To locate the strain along [110] under uniaxial stress giving a uniaxial stress of 1.94 GPa (within 0.20 GPa) for BP (zinc blende), a series of CHGNet 0.3.0 calculations was run in the chgnet package. The grid of settings comprised -2, -1, +1 and +2 % only.

At −2 %, the initial calculation yielded −1.15 GPa. The result was too low. It is known that more stretching needs more tensile stress. The search therefore moved to −1 %, and this run gave −0.61 GPa. The value had moved towards the target without reaching it, so the search continued in the same direction at +2 %, giving 1.93 GPa. This was within the tolerance, and the search ended.